Runs with PBEsol in GPAW are used to find the thickness of a hydrogen-capped film with (100) faces at which GeSn (Pmma) reaches an electron affinity of 3.69 eV. A deviation of up to 0.03 eV is accepted. We can run at 4.3, 6.5, 8.6 and 10.8 Å. No other settings are possible.

First run: at 4.3 Å, the value is 3.44 eV.

The first run sat at the edge of the available settings. Its value came out too low. All remaining candidates lie on one side, and 6.5 Å is next. It yields 3.68 eV. This result meets the target. The search stops after two runs.